Finding the biaxial strain in the (010) plane that gives H4C9N2O (C2/m) a target minimum direct gap

Question: at which biaxial strain in the (010) plane does the minimum direct gap of H4C9N2O (C2/m) come to 1.851 eV, within 0.009 eV? I answer it with r2SCAN+D3(BJ) calculations in the unnamed code. I have no settings other than -2, -1, 0, +1 and +2 % to work with.

I start at 0 %. It gives 1.770 eV. The value is too low, and one run gives no direction. Second run at −1 %: 1.723 eV.

From a straight line through the last two runs: about +1.7 %. Next run at +2 %, the closest I can use. Result: 1.851 eV. That meets the target of 1.851 eV, and I end the search.